# Search over the share of Sr replaced by Ca for a target bulk modulus in Sr2BrN (R-3m)

At which share of Sr replaced by Ca does Sr2BrN (R-3m) attain a bulk modulus of 57.3 GPa (tolerance 0.5 GPa)? This is addressed with PBEsol calculations performed in VASP 6.6.1. Calculations are available only at the following settings: 0, 25, 50, 75 and 100 %.

At 0 %, the initial calculation yields 50.4 GPa. With the first result, obtained at the end of the range, lying below the target, the remaining candidates all lie on one side. 50 % follows and yields 54.3 GPa. A linear fit to the two most recent results places the target near 88 %. At 100 %, the nearest setting available, the result is 60.8 GPa. From a straight line through the last two runs, the target lies at about 73 %. The run at 75 %, the closest available setting, gives 57.3 GPa. Result: 75 %, giving 57.3 GPa (target 57.3 GPa). Total: four runs.